The question is which of 10 crystals that contain silicon has a density of 3.70 g/cm³, within 0.20 g/cm³. The density is calculated for one candidate at a time with r2SCAN in the unnamed plane-wave code.

For each candidate, the mean atomic mass is already available:

| candidate | structure | mean atomic mass (u) |
|---|---|---|
| Ti2NiRuSi2 | P2_1/m | 52 |
| Si6SnC3 | Cm | 32 |
| YPd2Si2 | I4/mmm | 72 |
| Mg2SiGeN4 | I-4 | 26 |
| LaIrSi3 | I4mm | 83 |
| Si3GeO8 | P-4m2 | 24 |
| HfPdWSi | Pmmm | 124 |
| HfTiSi2 | Pmmm | 71 |
| HfTi2SiO8 | Pm | 36 |
| CoPd2W2Si4 | P3m1 | 84 |

Since earlier results for crystals that contain silicon show that a higher density is mostly found together with a higher mean atomic mass, the candidates were chosen accordingly.

CoPd2W2Si4 was calculated first and gives 9.18 g/cm³.

Too high a value is obtained, so the search moves to a lower mean atomic mass. Si3GeO8, at 24 u, gives 2.22 g/cm³.

A linear estimate from the last two results places the target near a mean atomic mass of 37 u. The closest remaining candidate is HfTi2SiO8, at 36 u, which gives 5.80 g/cm³.

This is too high, so a crystal with a lower mean atomic mass is taken next: Mg2SiGeN4, with a mean atomic mass of 26 u. It gives 3.83 g/cm³.

This is therefore the crystal that was being looked for, with the target of 3.70 g/cm³ met within tolerance.